This search looks for the pressure at which the effective electron mass of B6AsN5 (R32) equals 0.65 mₑ, to within 0.01 mₑ. All runs are done with LDA in CP2K 2026.2. The structures come from an earlier relaxation with rev-vdW-DF2. Only 0, 1.5, 3 and 4.5 GPa are possible as settings for the runs.

The first run, at 4.5 GPa, gives 0.62 mₑ.

The first run used a setting at one end of the range, and its result was too low. Only settings on one side of it remain. The next run uses 1.5 GPa and gives 0.68 mₑ.

A straight line through the last two runs reaches the target at about 3.0 GPa. The nearest available setting is 3 GPa, which gives 0.65 mₑ.

This is within the tolerance. The search is complete.

For reference, the runs described so far are listed below in their original order.

```
pressure (GPa)  electron mass (mₑ)
4.5                           0.62
1.5                           0.68
3                             0.65
```